Task: find the thickness of a hydrogen-capped film with (11-20) faces at which the minimum direct gap of Ge3Sn (P3m1) reaches 2.2 eV, within 0.1 eV. Calculations with r2SCAN in the unnamed code answer this. Structures come from an earlier relaxation with PBEsol. At 4.2, 6.2, 8.3 and 10.4 Å a run is possible, and at no other setting.

Starting at 10.4 Å yields 1.1 eV. Already at an end of the range, the first run gave a value that is too low. That leaves settings on one side only. Next is 6.2 Å, which gives 2.3 eV. This lies within the tolerance. Done in two runs.